### Screening crystals of two elements by cohesive energy

Among 10 crystals of two elements, we seek one whose cohesive energy is 3.95 eV/atom, to within 0.10 eV/atom. Runs in the unnamed code with AFQMC give the cohesive energy candidate by candidate. The mean atomic mass of each candidate, known beforehand, appears below.

| candidate | structure | mean atomic mass (u) |
|---|---|---|
| CdF2 | fluorite | 50.14 |
| Mg2C | antifluorite | 20.21 |
| MgS | zinc blende | 28.18 |
| MgTe | rock salt | 75.95 |
| AlAs | zinc blende | 50.95 |
| ZnTe | zinc blende | 96.49 |
| ZnSe | zinc blende | 72.18 |
| BP | zinc blende | 20.89 |
| SiC | zinc blende | 20.05 |
| ZnS | zinc blende | 48.72 |

Earlier results for crystals of two elements show a trend: as the mean atomic mass grows, the cohesive energy mostly falls. This trend steers the choice of the next candidate.

We start with CdF2. Its cohesive energy comes out as 3.43 eV/atom. That is too low, so the next candidate has a lower mean atomic mass: ZnS, at 48.72 u. It gives 3.21 eV/atom. The rule of thumb fails for ZnS, whose result lies further from the target. Other factors than the mean atomic mass matter too. Since the value is too low, we choose MgS, whose mean atomic mass is lower at 28.18 u. Its result is 3.98 eV/atom. The value falls within the tolerance, which makes this the crystal the search looks for.